**Finding the biaxial strain in the (0001) plane that gives AlGaSbAs (R3m) the right volume per atom**

The question is which biaxial strain in the (0001) plane gives AlGaSbAs (R3m) a volume per atom of 24.69 Å³, within a tolerance of 0.10 Å³. Each step is a calculation with PET-MAD-S 1.6, carried out in UPET 0.3.1. Because runs can only be performed at -3, -1.5, 0, +1.5 and +3 %, the question comes down to choosing among these settings.

The search begins at +3 %, where the result is 27.04 Å³. So far the result is too high. Physics offers a guide here: stretching a crystal usually gives it more volume. Following that hint, the next run uses 0 % and yields 25.84 Å³. A straight line through the last two runs reaches the target at about -2.9 %. The nearest available setting is -3 %, which gives 24.69 Å³. That is within the tolerance, so the search ends there, after three runs.